# Finding the strain along [100] under uniaxial stress that gives HfSiO4 (Ima2) a target transverse strain

For HfSiO4 (Ima2), the transverse strain should come to 0.230 %, within 0.030 %. Calculations with PBE in VASP determine the strain along [100] under uniaxial stress needed. Calculations are available only at the following settings: -1, -0.5, +0.5 and +1 %.

A first calculation at -0.5 % yields 0.146 %. So far the result is too low. It is known that a crystal that is stretched in one direction usually shrinks across it. The search therefore continues with -1 % and obtains 0.291 %. Neither -1 % nor -0.5 % gives a result within the tolerance, although the target of 0.230 % falls between them and no setting lies in between. Of the two, -1 % comes closer, with 0.291 %. A straight line through both results meets the target at roughly -0.79 %.